The question was which of 16 crystals of three elements had a formation energy of -0.590 eV/atom, within 0.070 eV/atom. I calculated the formation energy for one candidate at a time with SevenNet-0 in SevenNet.

For every candidate the mean atomic mass was already available, as listed below.

\begin{tabular}{lr}
\hline
candidate & mean atomic mass (u) \\
\hline
LiNbS2 (P-6m2) & 40.99 \\
CuSbS2 (R-3m) & 62.36 \\
Ni2PtRu3 (Cmmm) & 102.61 \\
Ga5As3P2 (R3m) & 63.53 \\
AlHO2 (Pnma) & 15.00 \\
MgCd4O5 (Cm) & 55.39 \\
LaH2F (P6/mmm) & 39.98 \\
MgInBi (P4/nmm) & 116.03 \\
TiNbSi4 (P2\_1/m) & 42.19 \\
VMn2Sn (Heusler) & 69.88 \\
Co3PtSi8 (Cmmm) & 49.71 \\
GeSn3Te4 (Pm-3m) & 117.39 \\
CaZrC4 (P-1) & 29.89 \\
HfTi3N4 (P4/mmm) & 47.26 \\
Co4SiGe (Pmn2\_1) & 56.07 \\
CrFe2Si (Heusler) & 47.94 \\
\hline
\end{tabular}

Among crystals of three elements, earlier results showed mean atomic mass and formation energy mostly rising together: a higher mean atomic mass usually meant a higher formation energy. This guided the choice.

My first pick was LaH2F, with a result of -1.692 eV/atom. That was too low, so I took a crystal with a higher mean atomic mass next: VMn2Sn, with a mean atomic mass of 69.88 u. It gave -0.035 eV/atom. A straight line through the last two results put the target at a mean atomic mass of about 59.87 u. Of the crystals left, CuSbS2 came nearest (62.36 u), and it gave -0.087 eV/atom. The result was above the target, so the next candidate needed a lower mean atomic mass. I chose TiNbSi4 (42.19 u), which gave -0.566 eV/atom. That matched the target of -0.590 eV/atom within the tolerance, which made this crystal the answer.